Which of the 13 crystals of space group R3m has a minimum direct gap of 0.868 eV, within 0.050 eV? To answer this, candidates were calculated one after another with PBEsol in GPAW. The mean nearest-neighbour distance of each candidate, as obtained in earlier calculations, appears in the table below.

| candidate | mean nearest-neighbour distance (Å) |
|---|---|
| Ge2SiN4 | 1.8720 |
| HfSi2N4 | 1.8710 |
| MgPbTeSe | 2.9070 |
| AlCuAsCl | 2.3266 |
| Ti2Pt2SiGe | 2.5270 |
| Rb2Li2AsBr | 2.9620 |
| TiGe2SnO6 | 1.9491 |
| WSiSn2O8 | 1.7567 |
| Na2Li2TeSe | 2.8183 |
| Mg3CdSe3S | 2.5126 |
| SiSnC2 | 1.9509 |
| ScAgO2 | 2.1016 |
| CdPbSe2 | 2.7023 |

For crystals of space group R3m, previous calculations indicate that those with a larger mean nearest-neighbour distance mostly have a smaller minimum direct gap, and the next candidate was chosen on this basis. Ti2Pt2SiGe was calculated first, with a minimum direct gap of 1.202 eV. The result lies above the target. The next candidate, Na2Li2TeSe, has a larger mean nearest-neighbour distance (2.8183 Å) and gave 2.079 eV. The result for Na2Li2TeSe moved away from the target, contrary to the rule of thumb, which indicates that the mean nearest-neighbour distance is not the only factor. The search was nevertheless continued. With the result above the target, the search moved to Rb2Li2AsBr, whose mean nearest-neighbour distance is larger at 2.9620 Å, and obtained 0.395 eV. Fitting a straight line to the last two results suggests a mean nearest-neighbour distance of roughly 2.9216 Å. MgPbTeSe, at 2.9070 Å, is the closest of the candidates left and gave 0.870 eV. As the value lies within the tolerance, this is the crystal sought, found after four runs.